**Screening crystals of space group P2_1/c for a chosen value of the effective hole mass**

We have 8 crystals of space group P2_1/c and want one with an effective hole mass of 1.4 mₑ, give or take 0.1 mₑ. The effective hole mass is obtained from r2SCAN calculations in VASP, for one candidate after another.

Earlier calculations give the following values of band gap for the candidates.

| candidate | band gap (eV) |
|---|---|
| KSb | 0.91 |
| CsSb | 0.79 |
| HfGeO4 | 3.31 |
| HgP4 | 0.84 |
| CuBO2 | 1.82 |
| ScTaO4 | 3.11 |
| LaCuTeS | 0.69 |
| IrP2 | 0.72 |

Earlier results for crystals of space group P2_1/c show that those with a larger band gap mostly have a larger effective hole mass. This guides the choice of the next candidate.

1. The search begins with CuBO2, which gives 2.6 mₑ.
2. To bring the value down, we pick LaCuTeS, whose band gap of 0.69 eV is smaller. This yields 0.4 mₑ.
3. From a straight line through the last two results, the target should lie at a band gap of about 1.20 eV. Among the remaining crystals, KSb is closest with 0.91 eV. Its result is 1.5 mₑ.

So this crystal is the answer, matching 1.4 mₑ closely enough.